Determination of the strain along [110] under uniaxial stress that yields a prescribed uniaxial stress in CaO (rock salt)

The strain along [110] under uniaxial stress at which the uniaxial stress of CaO (rock salt) reaches 2.6 GPa, within 0.5 GPa, is sought here by calculations with PBEsol in Quantum ESPRESSO. The settings considered here are restricted to -2.4, -1.2, +1.2 and +2.4 %.

At +2.4 %, a value of 4.4 GPa is obtained. It is known that more stretching needs more tensile stress. With the current value too high, the calculation was therefore repeated at -1.2 %, which yielded -2.4 GPa. A straight line through the last two runs reaches the target at about +1.4 %. The nearest available setting, +1.2 %, gives 2.3 GPa. The result is therefore sufficiently close to the target of 2.6 GPa, and no further runs were needed.